From 9 films that contain potassium, a crystal is to be identified whose ionisation energy is 5.777 eV, within 0.100 eV. The ionisation energy is obtained one candidate at a time from PBE calculations in the unnamed plane-wave code.

Earlier calculations give the following values of band gap for the candidates.

| candidate | crystal structure | film | band gap (eV) |
|---|---|---|---|
| K2PtC2(11-20) | P-3m1 | 7.8 Å | 0.38 |
| KCaCO3F(11-20) | P-6m2 | 7.7 Å | 3.80 |
| KBrO3(11-20) | R3m | 18.1 Å | 4.12 |
| CsKY2F8(11-20) | – | 8 Å, Cs at the surface | 6.36 |
| K6Au6Ge3Se8S4(010) | – | 10 Å, S at the surface | 1.53 |
| RbKCl2(110) | P4/mmm | 16.4 Å | 4.76 |
| KYF4(11-20) | – | 8 Å, K at the surface | 6.40 |
| KCl(110) | – | 11 Å, K at the surface | 4.29 |
| K2SiPbTe4(010) | C2/m | 4.2 Å | 1.68 |

Since earlier results for films that contain potassium show that a larger band gap mostly accompanies a higher ionisation energy, this relation serves as a guide in choosing among the candidates.

The search begins with RbKCl2(110). Its ionisation energy is calculated to be 6.059 eV.

The result lies above the target. The next choice is therefore KCl(110), whose band gap of 4.29 eV is smaller. Its result is 5.774 eV.

As this agrees with the target value of 5.777 eV within the tolerance, this crystal is the one sought.